A search was undertaken among 14 crystals of three elements for a volume per atom of 19.1 Å³, within 0.9 Å³. Candidates are treated individually, with SevenNet-l3i5 in SevenNet.

Each candidate's mean atomic mass, known beforehand, is given in the following table.

| candidate | structure | mean atomic mass (u) |
|---|---|---|
| TaSbO5 | I4mm | 55 |
| KBiF4 | Cmmm | 54 |
| NbCuO3 | R-3c | 41 |
| Hg2TeSe | R3m | 152 |
| CaVO3 | cubic perovskite | 28 |
| MgCuAs | P4/nmm | 54 |
| Cd2SnF6 | I4/mmm | 51 |
| Ni3Sn2Sb | P6/mmm | 89 |
| HfNbN2 | P-6m2 | 75 |
| TaMoN2 | P-3m1 | 76 |
| Sr4Bi2O | I4/mmm | 112 |
| ZrHf3N2 | Immm | 109 |
| Cd4Te3Se | Cm | 114 |
| AlInP2 | P4/mmm | 51 |

Earlier results for crystals of three elements show that those with a higher mean atomic mass mostly have a larger volume per atom, and this guides the choice of candidates. The search started from Sr4Bi2O, for which the calculated volume per atom is 32.4 Å³. The result lies above the target. Accordingly, TaSbO5 was selected, whose mean atomic mass of 55 u is lower. Its calculation yielded 18.9 Å³. This crystal is therefore the one sought, and the search is concluded after two runs.